Among 8 crystals that contain cobalt, we look for one whose formation energy comes to -0.30 eV/atom, with a tolerance of 0.02 eV/atom. We compute the formation energy candidate by candidate, using PBE in GPAW 26.7.0. Earlier calculations give the mean nearest-neighbour distance of each candidate, as listed below.

```
candidate           mean nearest-neighbour distance (Å)
AlFeCo2 (P4/mmm)                                   2.46
TiAl3Co4 (Im-3m)                                   2.50
Ti4CoNi3Si4 (Pm)                                   2.40
FeCo7 (P4/mmm)                                     2.48
Co3Pt2Mo5 (P4/mmm)                                 2.63
TiAl2Co2W (Imm2)                                   2.51
CoPd3Te2SeS (P3m1)                                 2.61
CoPd3Te2Se2 (P3m1)                                 2.65
```

To choose the next candidate, I rely on earlier results for crystals that contain cobalt: those with a larger mean nearest-neighbour distance mostly have a higher formation energy.

We start with CoPd3Te2Se2, whose formation energy comes out at -0.23 eV/atom. This is above the target, so we pick a crystal with a smaller mean nearest-neighbour distance next: Co3Pt2Mo5, with a mean nearest-neighbour distance of 2.63 Å. It gives -0.10 eV/atom. Instead of approaching the target, the result for Co3Pt2Mo5 moves away from it. So the mean nearest-neighbour distance is only part of the picture, and we carry on. With the result above the target, we turn to a smaller mean nearest-neighbour distance. The candidate CoPd3Te2SeS has a mean nearest-neighbour distance of 2.61 Å and gives -0.20 eV/atom. Because the result is too high, we move to a smaller mean nearest-neighbour distance and choose TiAl2Co2W (2.51 Å). Its result is -0.30 eV/atom. The result falls within the tolerance, so this is the crystal the search is after.